We look for the pressure at which the density of ZrHfGa2P4F2 (Imm2) reaches 5.09 g/cm³ within 0.02 g/cm³, and answer this with PBEsol calculations in the unnamed code. Calculations are possible at 0, 2, 4, 6 and 8 GPa and at no intermediate or further settings.

The search begins at 0 GPa, where the result is 5.05 g/cm³. So far the result is too low, and pressure raises the density. The search therefore continues with 2 GPa and obtains 5.16 g/cm³. No available setting meets the target. The neighbours 0 GPa and 2 GPa bracket 5.09 g/cm³, yet both miss it by more than the tolerance. 0 GPa comes closest, at 5.05 g/cm³, and linear interpolation places the target near 0.7 GPa.